A survey of crystals of space group Cm for a chosen effective hole mass

Calculations with PBEsol in the unnamed code are used to identify which of 10 crystals of space group Cm reaches an effective hole mass of 0.18 mₑ, within 0.02 mₑ, by taking the candidates one at a time.

The table below lists, for each candidate, the minimum direct gap obtained in earlier calculations.

```
candidate      minimum direct gap (eV)
Al3Ga5As4P4                       1.42
CaMg3Se4                          2.40
Y2ScGaN4                          1.25
Al2B4Sb2As3P                      0.49
ZnCd2Hg2S5                        0.42
Na3Y3Se5S                         2.27
MgZn4CdO6                         0.73
Zn2SeS                            1.56
Ga6SbAsP4                         0.74
CaMg2ZnCd2Se6                     1.45
```

The choice of candidates is guided by what earlier results show for crystals of space group Cm, namely that those with a larger minimum direct gap mostly have a larger effective hole mass. Taking Al2B4Sb2As3P first, we obtain 0.26 mₑ. That result is too high, so a crystal with a smaller minimum direct gap comes next: ZnCd2Hg2S5, whose minimum direct gap is 0.42 eV. It gives 0.17 mₑ. Because this result meets the target of 0.18 mₑ within the tolerance, this crystal is the one the search was after.